## Finding the biaxial strain in the (110) plane at which NbRh3 (Cu3Au type) reaches a target strain normal to the plane

The aim is the biaxial strain in the (110) plane that brings the strain normal to the plane of NbRh3 (Cu3Au type) to 1.686 %, within 0.200 %. Calculations with PBEsol in the unnamed code answer this. Computations were restricted to -3, -1.5, +1.5 and +3 %.

The calculation at -1.5 % comes first and gives 0.991 %.
As a crystal that is stretched in a plane usually gets thinner across it and the result so far is too low, the search moves to -3 %, giving 2.176 %.
No setting meets the tolerance. The target 1.686 % lies between the results for the neighbouring settings -3 % and -1.5 %, and neither is close enough. The closest is -3 %, with 2.176 %. Linear interpolation reaches the target at about -2.4 %.